# Control of the mean nearest-neighbour distance of Zn3Hg3Te5Se (P3m1) by biaxial strain in the (0001) plane

WC calculations with SIESTA locate the biaxial strain in the (0001) plane giving Zn3Hg3Te5Se (P3m1) a mean nearest-neighbour distance of 2.6543 Å (tolerance 0.0007 Å). The accessible settings are restricted to 0, +0.5, +1 and +1.5 %.

At 0 %, the result is 2.6498 Å. Because stretching a crystal usually moves its atoms apart, a value that is too low points to +1 %. It gives 2.6592 Å. The last two results, joined by a straight line, meet the target near +0.48 %. At +0.5 %, the closest available setting, the value is 2.6544 Å. This meets the target of 2.6543 Å within tolerance, ending the search after three runs.

All runs described above are listed below in the order performed.

```
strain (%)  mean nearest-neighbour distance (Å)
0                                        2.6498
1                                        2.6592
0.5                                      2.6544
```